# Density of Fe2Co3Cu3 (P4mm) as a function of biaxial strain in the (001) plane

The question is this. At what biaxial strain in the (001) plane does the density of Fe2Co3Cu3 (P4mm) reach 8.63 g/cm³, within 0.01 g/cm³? We answer it with SevenNet-0 calculations in SevenNet. Bear in mind that the runs are limited to 0, +1.2, +2.4 and +3.6 %.

At 0 %, the starting point, the value is 8.71 g/cm³.

So far the value is too high. Since stretching a crystal usually lowers its density, the search moves to +2.4 %. The result is 8.63 g/cm³. The target is met, so the search finishes.